### Search over biaxial strain in the (001) plane for the volume per atom of LaB6 (Pm-3m)

This search looks for the biaxial strain in the (001) plane at which the volume per atom of LaB6 (Pm-3m) comes to 10.079 Å³, to within 0.040 Å³. PBEsol calculations, run in GPAW. The available settings are -1.5, 0, +1.5 and +3 %, and no others can be run.

Run 1: -1.5 %, result 9.772 Å³.

Current result: too low. Because stretching a crystal usually gives it more volume, 0 % is the setting to try next. The run gives 10.055 Å³. This is within tolerance of the target, so the search ends.